### A search among crystals that contain tantalum for a given mean nearest-neighbour distance

The aim is to find, among 10 crystals that contain tantalum, one whose mean nearest-neighbour distance is 2.2156 Å within 0.0200 Å. Candidates are done one at a time, with PBE in CP2K.

Known beforehand is the mean atomic mass of every candidate:

| candidate | mean atomic mass (u) |
|---|---|
| TaNbCN (P3m1) | 74.97 |
| Ca2TaBiO6 (P4/mmm) | 56.61 |
| TaNbN2 (P3m1) | 75.47 |
| TiTaW (P3m1) | 137.55 |
| TaMo3 (Cu3Au type) | 117.20 |
| TaNbAsP (Pmn2_1) | 94.94 |
| Ta2AsP (Imm2) | 116.95 |
| Ta2MoSi5Ge (Cm) | 74.55 |
| TaSiGe (F222) | 93.89 |
| TaNbN2 (Pmmn) | 75.47 |

Among crystals that contain tantalum, those with a higher mean atomic mass mostly have a larger mean nearest-neighbour distance. Earlier results show this. The search uses it.

The search starts with Ta2AsP, whose mean nearest-neighbour distance is 2.5575 Å. Since this exceeds the target, the search moves to a lower mean atomic mass. TaSiGe has 93.89 u and gives 2.5965 Å. The result for TaSiGe moved away from the target, against the rule of thumb. So the mean atomic mass is not all that counts. The search goes on. Because the result is too high, we choose Ca2TaBiO6, whose mean atomic mass of 56.61 u is lower. Its result is 2.2293 Å. This crystal is the one sought. No further candidates need checking.